**Finding the biaxial strain in the (100) plane that gives Li2AgCl3 (Immm) a wanted mean nearest-neighbour distance**

Here we search for the biaxial strain in the (100) plane that gives Li2AgCl3 (Immm) a mean nearest-neighbour distance of 2.553 Å, within 0.001 Å, using PBEsol in Quantum ESPRESSO 7.5. Keep in mind that runs can be done at 0, +0.8, +1.6 and +2.4 % and nowhere in between.

Start with 0 %: the result is 2.543 Å.
The value is too low. Since stretching a crystal usually moves its atoms apart, the next setting to try is +0.8 %, which gives 2.547 Å.
Right direction, but not far enough. The next run, at +1.6 %, gives 2.553 Å.
This is within the tolerance, so the search stops here.

The table below lists all runs described above, in the order in which they were made.

| strain (%) | mean nearest-neighbour distance (Å) |
|---|---|
| 0 | 2.543 |
| 0.8 | 2.547 |
| 1.6 | 2.553 |